# MnCuSb (I-4m2): finding the biaxial strain in the (100) plane for a given mean nearest-neighbour distance

Find the biaxial strain in the (100) plane that brings the mean nearest-neighbour distance of MnCuSb (I-4m2) to 2.6490 Å within 0.0003 Å. Calculations use MACE-MPA-0 in MACE 0.3.16. Only -1, 0, +1 and +2 % may be used as settings for the runs.

We start at 0 % and obtain 2.6470 Å. So far the result is too low, and stretching a crystal usually moves its atoms apart. This points to +2 %, where we obtain 2.6497 Å. The results at 0 % and +2 % bracket the target. At +1 %, between them, we obtain 2.6481 Å. The search ends without a match. Settings +1 % and +2 % sit next to each other and bracket 2.6490 Å, but both miss the tolerance. Of the two, +2 % comes closest with 2.6497 Å. Interpolating linearly gives an estimate of about +1.6 % for the target.

The following table sets out each run in turn, in the order in which the calculations were made.

```
strain (%)  mean nearest-neighbour distance (Å)
0                                        2.6470
2                                        2.6497
1                                        2.6481
```